### The density of crystals that contain gold: a targeted screening

The task is to find, among 9 crystals that contain gold, a crystal with a density of 10.1 g/cm³ to within 0.1 g/cm³. Each candidate is calculated in turn with revPBE+D3(BJ) in Quantum ESPRESSO. The following table collects the mean atomic mass, which is known in advance for all candidates.

\begin{tabular}{lr}
\hline
candidate & mean atomic mass (u) \\
\hline
Ga2Au (antifluorite) & 112 \\
Rb2AlAuF6 (Fm-3m) & 51 \\
Li3Au (Fm-3m) & 54 \\
AuSb2 (fluorite) & 147 \\
AlAuO2 (R-3m) & 64 \\
AuBr (rock salt) & 138 \\
In2Au (antifluorite) & 142 \\
Al2Au (antifluorite) & 84 \\
TlAuO2 (R-3m) & 108 \\
\hline
\end{tabular}

Among crystals that contain gold, a higher mean atomic mass has mostly gone with a higher density in earlier results, which helped direct the search. We begin with Rb2AlAuF6, which gives 5.1 g/cm³. This is too low, so a crystal with a higher mean atomic mass comes next: In2Au, whose mean atomic mass is 142 u. It gives 10.1 g/cm³. Its value matches the target of 10.1 g/cm³ within the tolerance, so this crystal is the one the search was looking for.